## Picking a crystal by maximum zone-centre phonon frequency without LO shift from crystals that contain sodium

Target: a maximum zone-centre phonon frequency without LO shift of 592.00 cm⁻¹ (tolerance 20.00 cm⁻¹) among 15 crystals that contain sodium. I run PET-OMAD-S in UPET 0.3.1 on one candidate after another. Known mean atomic mass of each candidate:

| candidate | structure | mean atomic mass (u) |
|---|---|---|
| Na3As2PI2 | Fmm2 | 62.9 |
| Cs5NaSe3 | P-62m | 102.7 |
| Na6TeC | Pmmm | 34.7 |
| NaLiBr2 | P4/mmm | 47.4 |
| Na2CuCl3 | P-3m1 | 36.0 |
| K2Na3Cl5 | I4/mmm | 32.4 |
| Na2LiCo3O6 | C2/m | 27.1 |
| BaNaAl8 | Cmmm | 37.6 |
| NaZnF3 | cubic perovskite | 29.1 |
| Na3I2Br | P4/mmm | 67.1 |
| NaSrHg2 | Heusler | 127.9 |
| Na2CdSnTe4 | I-42m | 98.4 |
| NaSn | P4/mmm | 70.8 |
| NaSnN | P6_3mc | 51.9 |
| KNaAl2Ge2 | P4mm | 43.6 |

In earlier results for crystals that contain sodium, mean atomic masses and maximum zone-centre phonon frequencies without LO shift mostly move in opposite directions, a higher mean atomic mass with a lower maximum zone-centre phonon frequency without LO shift. That guides which candidate I try.

1. First candidate: Cs5NaSe3. Its maximum zone-centre phonon frequency without LO shift comes out as 226.17 cm⁻¹.
2. That is below the target. I move to a lower mean atomic mass and take K2Na3Cl5 (32.4 u), which gives 228.50 cm⁻¹.
3. The result is too low. Next is Na2LiCo3O6, with a mean atomic mass of 27.1 u, which is lower. It gives 598.66 cm⁻¹.

This is the crystal sought. Search finished after three runs.